## Which shear strain between [110] and [001] gives the wanted minimum direct gap for GaAs (zinc blende)

I looked for the shear strain between [110] and [001] at which GaAs (zinc blende) has a minimum direct gap of 0.38 eV, within 0.01 eV. The runs used LDA in SIESTA. Keep in mind that the settings are limited to 0, +1.5, +3 and +4.5 %.

I began with a run at 0 %. It came out at 0.45 eV. The value from the first run was too high, and that run already used an extreme setting. So the search can only go one way. +3 % comes next and gives 0.32 eV. A linear estimate from the last two runs puts the target near +1.6 %. I used +1.5 %, the closest setting available. The result was 0.38 eV. This lies within the tolerance of the target. The search took three runs.